Target: a maximum zone-centre phonon frequency without LO shift of 144.88 cm⁻¹, within 20.00 cm⁻¹. Candidates: 14 crystals that contain tantalum. Each is calculated in turn with PET-MAD-S 1.6 in UPET.

Volume per atom for each candidate, from earlier calculations:

| candidate | structure | volume per atom (Å³) |
|---|---|---|
| TaNb3Ru4 | Cmmm | 15.85 |
| TaNbSi2 | P-6m2 | 20.80 |
| Ta2Nb2MoC5 | R-3m | 11.05 |
| TaAs2 | I4/mmm | 16.67 |
| Zr2Ta3C5 | I4/mmm | 11.87 |
| TaW2N3 | P-6m2 | 10.34 |
| ZrTaAl2 | P3m1 | 18.21 |
| BaLu2Ta | P-6m2 | 28.27 |
| Ta2InSnS4 | P-6m2 | 21.02 |
| Ta2AsP | P-6m2 | 16.52 |
| TaWSi2Ge2 | P4mm | 14.62 |
| Ta2NbGe6 | C222 | 16.00 |
| TiTa2CN2 | P-6m2 | 10.60 |
| Ti4TaW3C4 | Cm | 12.71 |

For crystals that contain tantalum, earlier results indicate that the maximum zone-centre phonon frequency without LO shift is mostly lower where the volume per atom is larger. The search uses this to decide which candidate to try.

1. The first candidate is TaAs2. Its maximum zone-centre phonon frequency without LO shift is 216.13 cm⁻¹.
2. Above the target. A larger volume per atom is needed, so TaNbSi2 comes next, with 20.80 Å³. Its result is 463.69 cm⁻¹.
3. The rule of thumb fails for TaNbSi2. Its result lies further from the target. Other things than the volume per atom matter too. Search continues. Since the result lies above the target, the next candidate should have a larger volume per atom. The choice is BaLu2Ta (28.27 Å³), giving 143.80 cm⁻¹.

This is the one that was looked for, with the target of 144.88 cm⁻¹ met.